Here we search for the biaxial strain in the (0001) plane that gives Al3InO6 (R3) a minimum direct gap of 3.255 eV, to within 0.030 eV. The calculations are done with PBEsol+D3(BJ), using SIESTA. We cannot choose any setting we like here. The only ones we can run are -2, -1, 0, +1 and +2 %.

To start, we run the calculation at 0 %. It gives 3.645 eV.

This is too high. From one run alone we cannot tell which way to move, so a second run is made at +1 %. It gives 3.470 eV.

The last two runs define a straight line, and that line reaches the target near +2.2 %. The closest setting on offer is +2 %. It gives 3.254 eV.

Because this is within the tolerance, the search is finished after three runs.